The goal was to identify which of 9 crystals of three elements has a minimum direct gap of 0.910 eV to within 0.100 eV. For this purpose, the minimum direct gap was calculated with optB88-vdW in VASP 6.6.1, one candidate after another. The crystal structures used in these calculations had been relaxed beforehand with PBE. Each candidate's mean atomic mass was known beforehand and is given in the table below.

| candidate | mean atomic mass (u) |
|---|---|
| ScInN2 (R-3m) | 47 |
| TaAsO4 (Cmmm) | 53 |
| GaBO3 (R-3c) | 26 |
| Ti3GeO8 (Cmmm) | 29 |
| HfSiO4 (I4_1md) | 45 |
| Zr2GeO6 (C222) | 39 |
| BaSnO3 (cubic perovskite) | 61 |
| Zr3HfS8 (P-42m) | 59 |
| TiSi2O6 (C2) | 22 |

Among crystals of three elements, earlier results indicate that a higher mean atomic mass is mostly accompanied by a smaller minimum direct gap. This relation was used to select the next candidate. For the first candidate, ScInN2, we obtain a minimum direct gap of 2.332 eV. As the value lies above the target, the search continued with Zr3HfS8, which has a higher mean atomic mass of 59 u and gives 0.956 eV. With agreement within the tolerance, this crystal is the one sought, found after two runs.